The question is which of 11 crystals that contain tin has a mean nearest-neighbour distance of 2.43 Å, within 0.03 Å. It is answered by calculating the mean nearest-neighbour distance of the candidates one by one, with r2SCAN+D3(BJ) in the unnamed plane-wave code.

Each candidate has a known mean atomic mass, and these values are listed in the following table.

| candidate | structure | mean atomic mass (u) |
|---|---|---|
| NbSnSe2S2 | P3m1 | 72.3 |
| MgSn3O4 | Pmm2 | 55.6 |
| Na2La2Sn3O10 | I4/mmm | 49.4 |
| WSnS4 | P-3m1 | 71.8 |
| SnS2 | P4_2/nmc | 60.9 |
| Si4SnC5 | R3m | 29.1 |
| MgSnO2 | Pm | 43.8 |
| SnH9C3Br | P2_1/m | 17.4 |
| BeCdSn2P4 | I-4 | 60.3 |
| Si2Sn | Cm | 58.3 |
| InCuSn2 | P-6m2 | 103.9 |

Earlier results for crystals that contain tin show that those with a higher mean atomic mass mostly have a larger mean nearest-neighbour distance. This is used to guide the choice of the next candidate. A value of 2.87 Å is obtained for InCuSn2, the first candidate. The value is too high. The next candidate is therefore NbSnSe2S2, whose mean atomic mass of 72.3 u is lower, and 2.57 Å is found for it. A straight line through the last two results puts the target at a mean atomic mass of about 57.6 u. Of the remaining candidates, Si2Sn comes nearest, with 58.3 u, and gives 2.43 Å. The target, 2.43 Å, is met within the tolerance, so the search ends with this crystal after three runs.